The aim is to find the strain along [001] under uniaxial stress at which AlBP2 (Pm) has a mean nearest-neighbour distance of 2.0882 Å, to within 0.0006 Å. Calculations use PBE in GPAW. Only the settings -1, -0.5, 0, +0.5 and +1 % can be computed, and the search is restricted to them.

The search begins at 0 %, which gives 2.0852 Å. The value so far is too low. Since stretching a crystal usually moves its atoms apart, the next run moves to +1 %. It gives 2.0917 Å. The straight line through the last two results meets the target at roughly +0.46 %. Running at the nearest setting, +0.5 %, gives 2.0884 Å. That meets the target of 2.0882 Å within the tolerance. The search ends after three runs.